Here the candidates are 8 crystals of three elements, and the target is an effective hole mass of 0.200 mₑ within 0.040 mₑ. We compute it with PBEsol in VASP for one crystal at a time.

Previous calculations have already given the band gap of all candidates, summarised below.

\begin{tabular}{lrr}
\hline
candidate & structure & band gap (eV) \\
\hline
Ag3PS3 & R3c & 0.98 \\
Ta3B3N8 & P-6 & 1.23 \\
AlInO3 & R3c & 2.40 \\
Tl2TeO3 & C2/m & 2.15 \\
Mg3Te2Se & I-4m2 & 2.09 \\
Zn5HgTe6 & P3m1 & 0.46 \\
PbPS3 & P2\_1/c & 2.10 \\
MgSiN2 & I-42d & 3.36 \\
\hline
\end{tabular}

Among crystals of three elements, a larger band gap has so far mostly gone with a larger effective hole mass. This guides the choice of the next candidate.

Our first candidate, PbPS3, gives 0.909 mₑ.

That is too high, so the next candidate has a smaller band gap: Ta3B3N8, with 1.23 eV. It gives 1.222 mₑ.

Against the expected trend, Ta3B3N8 takes us further from the target. The band gap alone does not decide the outcome, and we go on. We are above the target. So we look for a smaller band gap. Zn5HgTe6, at 0.46 eV, gives 0.177 mₑ.

We have found the crystal we were looking for, after three runs.